**Mean nearest-neighbour distance of ZrZn2 (cubic Laves) as a function of pressure**

At which pressure does ZrZn2 (cubic Laves) attain a mean nearest-neighbour distance of 2.7231 Å, within a tolerance of 0.0030 Å? Calculations with optB88-vdW in SIESTA are used to answer this. Runs can be carried out at 0, 2.5, 5 and 7.5 GPa only.

At 0 GPa, the starting point, the calculation returns 2.7395 Å. At this stage the result is too high. It is known that pressure usually brings the atoms closer together. The search therefore moves to 5 GPa, where the calculated value is 2.7048 Å. A straight line through the last two runs reaches the target at about 2.4 GPa. The nearest available setting is 2.5 GPa, which gives 2.7227 Å. This is sufficiently close to 2.7231 Å, and the search concludes at this point.